Calculations with PBE in CP2K are used, one candidate at a time, to find which of 13 crystals that contain tellurium reaches an effective hole mass of 1.508 mₑ, allowing 0.070 mₑ. All structures were first relaxed with PBEsol, and the properties were then calculated on those geometries.

The following table gives, for each candidate, the band gap obtained in earlier calculations.

| candidate | structure | band gap (eV) |
|---|---|---|
| MgZn7Te8 | Pm | 1.334 |
| Zn2TeS | P-4m2 | 0.988 |
| Nb2Te2O9 | Fdd2 | 2.840 |
| Zn3TeO6 | R3 | 1.111 |
| Cd6TeSe2S3 | Cm | 0.431 |
| MgZnCd2Te4 | I-4 | 1.289 |
| MgZn5Te6 | R3 | 1.308 |
| Sr3TeO6 | R-3 | 3.269 |
| Ca2TeO5 | C2/c | 2.495 |
| Sn2TeO5 | C2/c | 1.123 |
| Ta2Te2Se9 | Fdd2 | 0.379 |
| Pb2TeO5 | C2/c | 1.930 |
| GePb4Te4Se | R3m | 0.316 |

The choice is guided by earlier results for crystals that contain tellurium, in which the band gap and the effective hole mass mostly rise together. Starting with MgZnCd2Te4, the calculation gives 0.224 mₑ. The value is too low, which points to a larger band gap. The next choice, Nb2Te2O9 at 2.840 eV, yields 1.473 mₑ. With this the result falls inside the tolerance, which identifies the crystal that was looked for.